**On the strain along [1-100] under uniaxial stress required for a prescribed mean nearest-neighbour distance of TiMoCN (P3m1)**

This section determines the strain along [1-100] under uniaxial stress at which the mean nearest-neighbour distance of TiMoCN (P3m1) equals 2.1524 Å to within 0.0004 Å, using PBE calculations in VASP. Only the settings -1, -0.5, 0, +0.5 and +1 % are accessible to the calculations.

The initial run is made at 0 % and yields 2.1606 Å. The current value is too high. It is known that stretching a crystal usually moves its atoms apart. The search therefore moves to -0.5 %, which yields 2.1565 Å. From a linear estimate based on the last two runs, the target lies at about -1.00 %. The next run is therefore made at -1 %, the nearest available setting, and gives 2.1525 Å. With this result inside the tolerance, the search ends.